The pressure at which AlB3N4 (Imm2) attains a given minimum direct gap

To determine the pressure at which AlB3N4 (Imm2) attains a minimum direct gap of 3.27 eV, within 0.03 eV, a series of rev-vdW-DF2 calculations was carried out in VASP. Only the settings 0, 1.5, 3, 4.5 and 6 GPa can be examined, as the runs are restricted to these values.

The search begins at 0 GPa, where the value is 2.73 eV.
With the first run placed at one end of the range of settings and its result too low, the remaining candidates all lay on one side, and the following run, at 3 GPa, gave 3.02 eV.
The straight line connecting the two latest results crosses the target at about 5.6 GPa, and the nearest available choice, 6 GPa, gives 3.28 eV.
This is close enough to the target of 3.27 eV, and the search ended after three runs.